The search covers 8 crystals of space group Pa-3, looking for a formation energy of -0.39 eV/atom with a tolerance of 0.04 eV/atom. Each candidate is calculated separately with PBE in GPAW. Earlier calculations provide the volume per atom of all candidates, as summarized below.

| candidate | volume per atom (Å³) |
|---|---|
| SnSe2O6 | 16.26 |
| ReTe2 | 23.31 |
| PdSe2 | 20.53 |
| FeTe2 | 20.51 |
| PdTe2 | 24.77 |
| MgF2 | 10.48 |
| PdS2 | 17.64 |
| OsSe2 | 18.03 |

Earlier results for crystals of space group Pa-3 show that those with a larger volume per atom mostly have a higher formation energy, and this guides the choice of candidates. The first candidate is OsSe2, with a formation energy of -0.18 eV/atom. A value that is too high calls for a smaller volume per atom, so PdS2, whose volume per atom is 17.64 Å³, is calculated next, giving -0.20 eV/atom. The value is too high, which points to a smaller volume per atom. The next candidate, SnSe2O6 at 16.26 Å³, gives -1.03 eV/atom. The results so far, read with the rule that directed the search, narrow the volume per atom of the wanted crystal to the range from 16.26 Å³ to 17.64 Å³. No candidate not yet computed falls within it, so the search ends here after three runs. The best approach to the target of -0.39 eV/atom was -0.20 eV/atom, obtained for PdS2.